### Finding the biaxial strain in the (001) plane that gives Na4AsBr (I4/mmm) a target density

At which biaxial strain in the (001) plane does the density of Na4AsBr (I4/mmm) reach 2.553 g/cm³, within 0.007 g/cm³? We answer this with a series of PET-OMAD-S calculations in UPET 0.3.1. Because the runs could be performed only at -3, -2, -1 and 0 %, the search for the wanted value is restricted to these settings.

The first run, at 0 %, gives 2.420 g/cm³. The value so far was too low. Because stretching a crystal usually lowers its density, the next run used −2 %, which gave 2.509 g/cm³. From the last two runs, a linear estimate puts the target at roughly −3.0 %. At −3 %, the closest setting available, the result is 2.554 g/cm³. That is close enough to the target of 2.553 g/cm³, and the search is complete after three runs.